### Looking for the right density of states near the Fermi level among films with (110) faces that contain hafnium

There are 13 films with (110) faces that contain hafnium to choose from, and the target is a density of states near the Fermi level of 1.292 states/eV per atom, within 0.040 states/eV per atom. Each candidate gets its own PBEsol calculation in GPAW. Earlier calculations already give the mean nearest-neighbour distance of each candidate, as the table shows.

| candidate | crystal structure | film | mean nearest-neighbour distance (Å) |
|---|---|---|---|
| HfW(110) | CsCl type | 7.0 Å | 2.796 |
| HfTiSi4(110) | F222 | 8.5 Å | 2.535 |
| Zr2Hf2ZnAg(110) | – | 9 Å, Ag at the surface | 2.836 |
| Hf(110) | fcc | 18.7 Å | 3.063 |
| ZrHfRu2(110) | – | 9 Å, Zr at the surface | 2.712 |
| ZrHfNbN3(110) | I4mm | 8.9 Å | 2.172 |
| HfTiN2(110) | P4/mmm | 6.6 Å | 2.124 |
| SrHf5(110) | P2/m | 11.1 Å | 2.934 |
| HfCo(110) | CsCl type | 13.2 Å | 2.624 |
| MgZr2Hf2Zn(110) | – | 9 Å, Mg at the surface | 2.845 |
| HfOs(110) | CsCl type | 6.8 Å | 2.744 |
| Li2Hf3Ru5(110) | – | 11 Å, Li at the surface | 2.658 |
| Hf2Au(110) | – | 9 Å, Au at the surface | 2.862 |

Among films with (110) faces that contain hafnium, a larger mean nearest-neighbour distance has mostly gone together with a higher density of states near the Fermi level in earlier results, and that pattern guides the search.

1. The first candidate is Hf(110), and its density of states near the Fermi level comes out as 1.397 states/eV per atom.
2. Since the value is above the target, SrHf5(110) follows, its mean nearest-neighbour distance of 2.934 Å being smaller. It returns 1.294 states/eV per atom.

That matches the target of 1.292 states/eV per atom, so this crystal is the one sought.